# Finding a crystal with a set maximum zone-centre phonon frequency without LO shift among crystals that contain hafnium

The task was to find, among 10 crystals that contain hafnium, one whose maximum zone-centre phonon frequency without LO shift was 550.3 cm⁻¹ within 20.0 cm⁻¹. Candidates were calculated one at a time with PBE in CP2K.

Earlier calculations had given the mean nearest-neighbour distance for every candidate, as listed below.

| candidate | structure | mean nearest-neighbour distance (Å) |
|---|---|---|
| HfNbSi2 | R-3m | 2.6049 |
| HfZnO3 | R3c | 2.0074 |
| HfTi3Si2Ge2 | Pm | 2.5645 |
| HfNbO4 | C2/m | 1.9723 |
| ZrHfCO | P4/mmm | 2.3009 |
| HfVSi2 | Pmmm | 2.6307 |
| SrHfTiPbO6 | Pmmm | 2.1674 |
| Hf2SiGeO8 | C2 | 1.7342 |
| ZrHfC2 | P4/mmm | 2.3407 |
| ZrHfN2 | P-6m2 | 2.2780 |

For crystals that contain hafnium, a larger mean nearest-neighbour distance had mostly come with a lower maximum zone-centre phonon frequency without LO shift in earlier results, so the search followed that trend.

For the first candidate, Hf2SiGeO8, the maximum zone-centre phonon frequency without LO shift came out as 1050.0 cm⁻¹.

Too high: the next choice was ZrHfC2, whose mean nearest-neighbour distance was larger at 2.3407 Å. The result was 548.7 cm⁻¹.

This crystal was the one sought, which ended the search.